Selection among crystals of four elements by band gap

The target is a band gap of 4.6 eV, within 0.2 eV. The candidates are 13 crystals of four elements. One candidate at a time is calculated with HSE06 in VASP. These calculations start from structures relaxed with r2SCAN.

The mean atomic mass of each candidate is already known. The table lists it.

```
candidate    structure  mean atomic mass (u)
KNaTeO3             P3                 39.61
Ga3AsP2O12          C2                 29.89
ScGe2BiO6         Amm2                 49.52
La2ScTaO7         Cmmm                 55.97
Rb6SbPTe8         Amm2                105.40
Ba2BiSbO6         C2/m                 70.14
HfSi2SnO8           Cm                 40.11
TaNb2Al7Ni2         Cm                 56.09
MgZrTiO5          Amm2                 30.42
Al4In2P5N           Cm                 42.20
KNaMnCl6          P312                 36.64
ZnCd2SeS2         Imm2                 72.22
Al3Ga3Sb5As       P3m1                 81.15
```

This search draws on earlier results for crystals of four elements. In those, the band gap was mostly smaller when the mean atomic mass was higher. The next candidate is chosen accordingly.

The search starts with KNaMnCl6. The result is 2.4 eV. The target is higher. Hence Ga3AsP2O12 is tried, whose mean atomic mass is lower at 29.89 u. Its value is 5.9 eV. If the last two results are joined by a straight line, the target corresponds to a mean atomic mass of roughly 32.40 u. Among those not yet calculated, MgZrTiO5 (30.42 u) is nearest, and the result is 4.7 eV. The crystal matches the target within the tolerance. No further candidates are needed.